Which of 12 crystals of space group Imm2 that contain nitrogen has a formation energy of -0.697 eV/atom, within a tolerance of 0.050 eV/atom? To answer this, the formation energy of individual candidates is calculated in turn with PBEsol in Quantum ESPRESSO 7.5.

The volume per atom of each candidate is known from earlier calculations and is listed in the following table.

```
candidate    volume per atom (Å³)
Ti2MoCN2                     9.64
Al3P2N                      16.44
TaCrN2                       9.35
TiNb2CN2                    10.30
AlIn2SbN2                   18.82
Ga2In3As2N3                 17.80
GaIn2AsN2                   17.34
AlIn2Sb2N                   24.35
BaSi6N8                     12.00
SrSi6N8                     11.77
In7As3P3N                   24.76
Nb2RuWN3                    11.13
```

Earlier results for crystals of space group Imm2 that contain nitrogen show that those with a larger volume per atom mostly also have a higher formation energy. This tendency guides the choice of candidates here.

The calculation for TiNb2CN2, taken first, gives -1.259 eV/atom. This value is too low, so a crystal with a larger volume per atom is considered next: Al3P2N, whose volume per atom is 16.44 Å³. It gives -0.728 eV/atom. As this value is within the tolerance of the target, the search is concluded, and this crystal is the one sought.